### Finding the pressure that gives Sr2TiSnO6 (Pmm2) the wanted lattice parameter c

This search concerns Sr2TiSnO6 (Pmm2). We want the pressure at which its lattice parameter c is 3.9360 Å, within 0.0040 Å. All runs use PBEsol in the unnamed code. You can run the calculation at 0, 2.5, 5 and 7.5 GPa, but at no other setting.

The search starts at 0 GPa, with a result of 4.0097 Å. The value so far is too high. Since pressure usually shortens the lattice parameters, we move to 2.5 GPa. It gives 3.9824 Å. A straight line through the last two runs reaches the target at about 6.7 GPa. The nearest available setting is 7.5 GPa. It gives 3.9373 Å. The result is within the tolerance. The search is done.